# Selection of crystals of space group P-6m2 by elastic constant C33

The question was which of 9 crystals of space group P-6m2 had an elastic constant C33 of 552.0 GPa, within 10.0 GPa. It was answered by PET-OMat-S calculations in UPET, one candidate after another. Earlier calculations had already given the mean nearest-neighbour distance for every candidate, as shown in the following table.

| candidate | mean nearest-neighbour distance (Å) |
|---|---|
| Ba3Te2Se | 3.47 |
| Sr3Te2Se | 3.29 |
| HfTa2N3 | 2.25 |
| Co5Ru3 | 2.52 |
| Sr2Cd5Pt5 | 2.88 |
| Cu2BiSb | 2.66 |
| Ca2AgAuP2 | 2.72 |
| Pd2Ir2SiGe | 2.54 |
| Fe7Si4 | 2.32 |

The choice of the next candidate was guided by earlier results for crystals of space group P-6m2: in these, a larger mean nearest-neighbour distance was mostly found together with a lower elastic constant C33.

The first candidate was Co5Ru3, with an elastic constant C33 of 398.3 GPa. Being too low, this pointed to a crystal with a smaller mean nearest-neighbour distance. The choice was HfTa2N3, with 2.25 Å, and it gave 558.6 GPa. The search ended here, since this crystal was the one being looked for.